Screening crystals of space group Cmcm for a specified volume per atom

Among 14 crystals of space group Cmcm, a volume per atom of 32.5 Å³, within 0.7 Å³, is sought. Each candidate is calculated in turn with PBE in VASP. The mean atomic mass of each candidate is already known:

```
candidate  mean atomic mass (u)
HfH3Cl                    43.39
PbTe                     167.40
KF                        29.05
CdP                       71.69
PbSe                     143.09
Be2S                      16.69
TeO                       71.80
Sc                        44.96
HgTe                     164.09
PbS                      119.63
BiS                      120.52
HfGe2                    107.92
CaAuRu2                  109.80
Ti2BN                     30.14
```

The choice is guided by earlier results for crystals of space group Cmcm: a higher mean atomic mass usually comes with a larger volume per atom.

First candidate: Be2S. Its volume per atom comes out as 15.1 Å³. The result lies below the target, so PbSe is tried next, as its mean atomic mass is higher (143.09 u). It gives 30.2 Å³. Following a linear estimate, the target should lie at a mean atomic mass of about 162.34 u. No remaining crystal is closer to this than HgTe, at 164.09 u. Its result is 30.3 Å³. The value lies below the target, so PbTe is chosen for its higher mean atomic mass, 167.40 u. It yields 35.8 Å³. No candidate was found for the target of 32.5 Å³. The expected mean atomic mass lies between 164.09 u and 167.40 u, as set by the results and the search rule, and no untried candidate has a value there. HgTe came closest, with 30.3 Å³.